Search over pressure for a chosen density of Ba2ZrRuO6 (P4/mmm)

I want the pressure that brings the density of Ba2ZrRuO6 (P4/mmm) to 6.736 g/cm³, within 0.010 g/cm³, and I find it through PET-OMat-S calculations in UPET 0.3.1. The available settings are 0, 1.5, 3, 4.5 and 6 GPa. I cannot run the calculation at any other value.

My first run is at 0 GPa and gives 6.548 g/cm³.

The value so far is too low. Since pressure raises the density, I moved to 1.5 GPa, which gave 6.614 g/cm³.

A straight line through the last two runs reaches the target at about 4.3 GPa. The nearest available setting is 4.5 GPa, which gives 6.737 g/cm³.

The value is within the tolerance, which completes the search in three runs.